## AlRh (CsCl type): the pressure needed for a target lattice parameter a

Target: a lattice parameter a of 2.9680 Å, within 0.0010 Å, for AlRh (CsCl type). Setting varied: pressure. Method: rev-vdW-DF2 in CP2K. Calculations are available only at 0, 1.5, 3, 4.5 and 6 GPa.

Run one, at 0 GPa: 2.9965 Å. It is known that pressure usually shortens the lattice parameters. The value so far is too high, so the search continues with 3 GPa, which yields 2.9819 Å. A straight line through the last two runs reaches the target at about 5.9 GPa. The nearest available setting, 6 GPa, gives 2.9682 Å. This matches the target within the tolerance. The search ends here, after three runs.